Which biaxial strain in the (0001) plane gives ZnO (wurtzite) a density of 5.68 g/cm³ within 0.01 g/cm³? Calculations with PBEsol in Quantum ESPRESSO 7.5 answer this. Only -1, -0.5, 0, +0.5 and +1 % can be used as settings for the runs.

At 0 %, the first calculation yields 5.73 g/cm³. The value so far is too high. Since stretching a crystal usually lowers its density, the next run uses +1 %, which gives 5.68 g/cm³. The tolerance is met, and the search concludes.